In this example, the question is at which pressure the electronic permittivity of BaBr2 (Pnma) reaches 4.034, within 0.030. To answer it, we run calculations with PBEsol in VASP. Keep in mind that runs can only be done at the following settings: 0, 2, 4 and 8 GPa.

At 8 GPa, the first run comes out at 4.509. With the first run at the end of the range and its value too high, the settings on one side are all that is left. The run with 4 GPa gives 4.170.

Next, we draw a straight line through the last two points. It meets the target near 2.4 GPa, so we run at 2 GPa, the closest setting, and get 4.025. Since this lies within the tolerance, no further runs are needed.